The question here is which strain along [100] under uniaxial stress gives BeO (P4_2/mnm) a band gap of 7.200 eV, to within 0.005 eV. Calculations with LDA, run in GPAW, are used to answer it. Lattice and atomic positions were taken from an earlier relaxation carried out with HSE06. Calculations are available only at the following settings: -3, -2, -1 and 0 %.

Starting at −1 %, the result is 7.241 eV. This is too high. One run does not show which way to move, so a second run is made at −2 %. It gives 7.281 eV. The last two runs, joined by a straight line, point to roughly 0.0 %. The closest setting that can be used is 0 %, and it yields 7.200 eV. That is within the tolerance, and no further run is needed.

The following table gathers the runs described so far, listed in the sequence in which they were performed.

| strain (%) | band gap (eV) |
|---|---|
| −1 | 7.241 |
| −2 | 7.281 |
| 0 | 7.200 |